The target is a minimum direct gap of 3.49 eV, within 0.30 eV, among 11 crystals of space group Pnma. Calculations with mBJ in VASP were done for one candidate at a time. All structures had first been relaxed with PBE, and these relaxed structures were then used for the calculations.

The table below gives the mean atomic mass of every candidate, which was known beforehand.

| candidate | mean atomic mass (u) |
|---|---|
| Li3NO4 | 12 |
| ZnSeO4 | 35 |
| Li3PO4 | 14 |
| Sc2PbS4 | 61 |
| PbZrO3 | 69 |
| YF3 | 36 |
| ScHO2 | 19 |
| ZnTeO4 | 43 |
| SiGe | 50 |
| SrF2 | 42 |
| ZnSO4 | 27 |

Earlier results for crystals of space group Pnma show that those with a higher mean atomic mass mostly have a smaller minimum direct gap, and this was used to guide the choice of candidates.

1. The calculation for YF3, the first candidate, gives 9.03 eV.
2. The value is above the target, so the next candidate has a higher mean atomic mass. This is PbZrO3 (69 u), which gives 3.60 eV.

This meets the target: PbZrO3 gives 3.60 eV, after two runs altogether.